**What thickness of a film with (10-10) faces brings SiSnC2 (P6_3mc) to the wanted mean nearest-neighbour distance**

At which thickness of a film with (10-10) faces does the mean nearest-neighbour distance of SiSnC2 (P6_3mc) reach 1.939 Å, within 0.002 Å? Calculations with PBE in VASP answer this. We are restricted to runs at 5.8, 8.7, 11.6 and 14.5 Å.

A first run is made at 5.8 Å, and it gives 1.894 Å.

Next comes 8.7 Å, which gives 1.931 Å. It is chosen because the first run, made at the extreme setting, gave a value that was too low, so only settings on the opposite side are left to try.

The result improved without reaching the target. Continuing in the same direction to 14.5 Å yields 1.945 Å.

The results at 8.7 Å and 14.5 Å enclose the target. A run at 11.6 Å, in between, gives 1.940 Å.

The search is therefore complete after four runs, with the result within the tolerance.